We seek the thickness of a film with (110) faces at which GaCo (CsCl type) has a surface energy of 1.431 J/m², to within 0.010 J/m², and we use PBE in GPAW 26.7.0 to find it. We can run the calculation only at 4.1, 8.2, 12.2 and 16.3 Å.

The search opens with a run at 16.3 Å. It yields 1.380 J/m². With the first run at the outermost setting and its value too low, all remaining settings lie on a single side. The calculation therefore continues with 8.2 Å, which yields 1.437 J/m². The value falls within the tolerance, which concludes the search.